Locating the biaxial strain in its plane at which Al2SeS (single layer) reached the desired mean nearest-neighbour distance

In this section, the biaxial strain in its plane was sought at which the mean nearest-neighbour distance of Al2SeS (single layer) reached 2.393 Å to within 0.002 Å. The runs were made with LDA in CP2K. No settings other than 0, +1, +2 and +3 % could be used for the runs.

A first run was made at 0 %. It gave 2.361 Å. So far the result had been too low. It is known that stretching a crystal usually moves its atoms apart. The search therefore moved to +2 %, and this gave 2.382 Å. A linear estimate from the last two runs placed the target near +3.0 %. The run was made at the nearest available setting, +3 %, and gave 2.393 Å. With this value inside the tolerance, the search was complete after three runs.